# The lattice parameter c of AuPd2 (Cmcm) as a function of the pressure

We seek the pressure at which AuPd2 (Cmcm) has a lattice parameter c of 3.999 Å. A deviation of 0.002 Å is accepted. The lattice parameter c is calculated with optB88-vdW, using SIESTA. Calculations are available only at the following settings: 0, 2, 4 and 8 GPa.

The first setting is 0 GPa. It gives 4.017 Å.

The current value is too high. We recall that pressure usually shortens the lattice parameters. This points to 2 GPa as the next setting, and the calculation gives 3.999 Å.

That value falls within the tolerance, and the search stops here.